## Which of the crystals of four elements has the wanted elastic constant C13

Our goal is a crystal with an elastic constant C13 of 34.8 GPa, allowing 0.9 GPa either way. There are 13 crystals of four elements to choose from, and each calculation, done with Stillinger-Weber in LAMMPS 22 Jul 2025, covers one of them. We start from the mean nearest-neighbour distance of the candidates, which earlier calculations provide:

| candidate | mean nearest-neighbour distance (Å) |
|---|---|
| Zn3Hg2Se3S2 (R3m) | 2.4564 |
| Zn4TeSeS2 (I-42m) | 2.4247 |
| Cd4Te2SeS (R3m) | 2.6431 |
| Cd3Hg3Se5S (P3m1) | 2.6006 |
| Cd5TeSe2S2 (I-4m2) | 2.5995 |
| Cd5HgTe4Se2 (P3m1) | 2.7098 |
| Cd6TeSe4S (P3m1) | 2.6113 |
| Cd2HgSeS2 (I-4m2) | 2.5501 |
| Zn5CdTe3Se3 (P3m1) | 2.5302 |
| Hg5TeSeS3 (R3m) | 2.5761 |
| Cd6TeSe2S3 (P3m1) | 2.5699 |
| Zn6Te4SeS (P3) | 2.4938 |
| Cd4HgTe3Se2 (R3m) | 2.6934 |

For crystals of four elements, earlier results show the mean nearest-neighbour distance and the elastic constant C13 mostly moving in opposite directions, so a larger mean nearest-neighbour distance suggests a lower elastic constant C13. That guides our choice.

As a first try we take Zn5CdTe3Se3. The calculated elastic constant C13 is 43.1 GPa. Too high a result points to a larger mean nearest-neighbour distance, and Cd5TeSe2S2, at 2.5995 Å, is calculated next, yielding 37.5 GPa. Drawing a straight line through the last two points, we expect the target near a mean nearest-neighbour distance of 2.6329 Å. The closest candidate left is Cd4Te2SeS, at 2.6431 Å. Its result is 29.3 GPa. From the last two results, a straight line points to a mean nearest-neighbour distance of about 2.6139 Å. Among those left, Cd6TeSe4S is closest with 2.6113 Å. The calculation gives 29.9 GPa. This is too low, so a crystal with a smaller mean nearest-neighbour distance is chosen next: Cd3Hg3Se5S, with a mean nearest-neighbour distance of 2.6006 Å. It gives 34.3 GPa. So this crystal is the one we were looking for.